At which biaxial strain in the (001) plane does Pt2Si (I4/mmm) have a Fermi velocity of 11.82 ×10⁵ m/s, to within 0.20 ×10⁵ m/s? We address this with r2SCAN calculations in the unnamed code. Only the settings -3, -1.5, 0, +1.5 and +3 % were available for the runs.

The first run, at 0 %, gives 11.17 ×10⁵ m/s.

The value falls short of the target. A second run at -1.5 % is needed to find the direction. It yields 11.75 ×10⁵ m/s.

This is close enough to the target value of 11.82 ×10⁵ m/s. The search therefore ends.